The question is which of 11 crystals of 5 elements has a formation energy of -1.309 eV/atom, within 0.100 eV/atom. I calculate the formation energy with PBE in GPAW, one candidate at a time.

For each candidate I already have the mean atomic mass:

```
candidate,mean atomic mass (u)
Y3ZnTlAsP3 (R3m),78.26
Cs2Y2Cd2TeSe5 (Amm2),99.24
BaSrTiPbO6 (Pmm2),57.60
CsK3Ag2BiSb (Pm),99.59
BaSrFeBiSe6 (F-43m),96.36
Li2Ag2Sn2Sb3As (Fmm2),90.72
MgZnHg2Te2Se2 (Pmm2),113.00
Mg3WPb3Sb2O14 (P321),58.52
BaCaTiNbO6 (P4mm),41.42
SrZrHfPbO6 (Pm),66.05
BaSrHfNbO6 (F-43m),59.23
```

I picked the candidate using earlier results for crystals of 5 elements, where the formation energy is mostly higher when the mean atomic mass is higher. The first candidate is Mg3WPb3Sb2O14, with a formation energy of -1.766 eV/atom. Below the target, so next comes SrZrHfPbO6, whose mean atomic mass is higher at 66.05 u. It gives -2.886 eV/atom. Contrary to the rule, SrZrHfPbO6 ends up further from the target. Mean atomic mass does not decide everything, and the search goes on. Since the result is below the target, I picked a crystal with a higher mean atomic mass: Cs2Y2Cd2TeSe5, at 99.24 u. It gives -1.333 eV/atom. This is the crystal I was looking for, so the search ends here.